Here we search for one setting. What pressure brings the lattice parameter a of AlAg (Cmmm) to 2.8356 Å? We accept any result within 0.0020 Å. The runs use VASP 6.6.1 with r2SCAN. The answer must come from the settings we can actually run. Those are 0, 2.5, 5 and 10 GPa, and only those.

We begin with a run at 0 GPa. It returns 2.8842 Å.

So far the value is too high. Since pressure usually shortens the lattice parameters, the search moves to 2.5 GPa. That run gives 2.8706 Å.

Fit a straight line to the last two points. The target falls at roughly 8.9 GPa. So we run at 10 GPa, the nearest setting. We get 2.8369 Å.

This is close enough to the target of 2.8356 Å. We stop here.